Which of 10 crystals that contain tungsten has a longitudinal speed of sound of 4.4 km/s, to within 0.1 km/s? We calculate the longitudinal speed of sound for one candidate at a time, using PET-MAD-S 1.6 in UPET 0.3.1.

The table below gives the mean atomic mass of each candidate, which is known in advance.

| candidate | structure | mean atomic mass (u) |
|---|---|---|
| Zr2Ta4WC7 | Cm | 83.87 |
| VWN | Cm | 82.93 |
| HfWMoC2 | R3m | 96.46 |
| WMoC | P3m1 | 97.27 |
| RhW | P4/mmm | 143.38 |
| W2SiGe3 | Amm2 | 102.28 |
| AgPtW3Mo3 | Pmmm | 142.79 |
| AlIr2W | P4/mmm | 148.82 |
| HfTiWMoSi4 | Pmm2 | 77.31 |
| CuPt2W | P4/mmm | 159.39 |

For crystals that contain tungsten, earlier results indicate that mean atomic mass and longitudinal speed of sound mostly run against each other. A higher mean atomic mass tends to mean a smaller value of longitudinal speed of sound, and we let this steer the search.

For VWN, our first candidate, the result is 5.8 km/s. Since the result is too high, we choose CuPt2W, whose mean atomic mass of 159.39 u is higher. The calculation gives 4.4 km/s. This is the crystal we were looking for, and it took two runs to find it.